## Determination of the pressure that yields a prescribed basal-plane lattice thermal conductivity at 300 K in MgBe2N2 (P-3m1)

The pressure at which the basal-plane lattice thermal conductivity at 300 K of MgBe2N2 (P-3m1) reaches 55 W/(m K), within 1 W/(m K), is sought here by calculations with PBEsol in VASP 6.6.1. The settings considered here are restricted to 0, 1.5, 3 and 4.5 GPa.

The first run, at 1.5 GPa, yields 50 W/(m K). Since the value is too low and the direction of change is not yet known, a second calculation is carried out at 4.5 GPa, yielding 55 W/(m K). With this value, the target of 55 W/(m K) is met within the tolerance, so the search was ended after two runs.